Calculations with r2SCAN in VASP are used to find the pressure at which the mean nearest-neighbour distance of Ni2SnBi (P-6m2) matches 2.544 Å, with a tolerance of 0.004 Å. Runs were possible at 0, 4, 8 and 16 GPa only, and the discussion below is confined to these settings.

Beginning at 0 GPa, the first run returns 2.594 Å. At 4 GPa, the calculation gives 2.566 Å. This setting was selected because the preceding value was too high and because pressure usually brings the atoms closer together. A linear estimate based on the last two runs places the target near 7.1 GPa. The closest setting that can be used is 8 GPa, and there the result is 2.543 Å. This is sufficiently close to the target value of 2.544 Å, and the search ends here.